Screening crystals of space group P4/mmm for a target Young's modulus

This search goes through 12 crystals of space group P4/mmm, one at a time, until one shows a Young's modulus of 81.2 GPa within 10.0 GPa. Method: PBEsol in Quantum ESPRESSO. The candidates, with mean nearest-neighbour distance as known from earlier calculations:

| candidate | mean nearest-neighbour distance (Å) |
|---|---|
| NiRu | 2.562 |
| Ti2FeRe | 2.610 |
| ZnNiCu2 | 2.500 |
| KNaF2 | 2.520 |
| LiTiO2 | 1.971 |
| NbRh | 2.769 |
| PdRh | 2.705 |
| TiAl2Ru3 | 2.595 |
| KAgBr2 | 3.024 |
| Pb2SbF | 2.713 |
| TiNbCN | 2.168 |
| NbCo2Rh | 2.596 |

The choice follows earlier results for crystals of space group P4/mmm: those with a larger mean nearest-neighbour distance mostly have a lower Young's modulus.

PdRh is calculated first and gives 272.9 GPa. The value lies above the target. A larger mean nearest-neighbour distance is called for, and NbRh, at 2.769 Å, gives 241.0 GPa. That is too high, so the next candidate should have a larger mean nearest-neighbour distance: KAgBr2, with 3.024 Å, which gives 27.2 GPa. Target 81.2 GPa not reached. The rule behind the search and the results to date point to a mean nearest-neighbour distance between 2.769 Å and 3.024 Å. No untried candidate lies there. The closest result came from KAgBr2, with 27.2 GPa.